**The Young's modulus as a criterion for choosing among crystals that contain gallium**

The task is to find a crystal with a Young's modulus of 44.04 GPa, within 2.00 GPa, among 11 crystals that contain gallium. Each candidate is calculated separately with MACE-MPA-0 in MACE. The following table gives the mean nearest-neighbour distance of the candidates. The values come from earlier calculations.

```
candidate           mean nearest-neighbour distance (Å)
Ga2BP3 (P3m1)                                     2.180
AlGaTlP3 (Imm2)                                   2.426
AlGa5Sb3As3 (P3m1)                                2.544
Ga2In3AsN4 (R3m)                                  2.139
Ga2Ni3Sb2 (C2/m)                                  2.433
GaTe (rock salt)                                  2.961
GdGa2InO6 (Cm)                                    1.970
CaGa2CdPd (P4/nmm)                                2.733
AlGa7As5N3 (Cm)                                   2.161
Al2Ga2AsN3 (R3m)                                  2.018
Ga3CuP2Se2 (P-4m2)                                2.397
```

Among crystals that contain gallium, a larger mean nearest-neighbour distance has in earlier results mostly gone together with a lower Young's modulus. The search draws on this tendency.

The search starts with Ga2In3AsN4. The result is 108.31 GPa.

The value lies above the target. A larger mean nearest-neighbour distance is called for, and CaGa2CdPd, at 2.733 Å, gives 44.36 GPa.

This value is close enough to the target of 44.04 GPa. The search among the crystals ends here.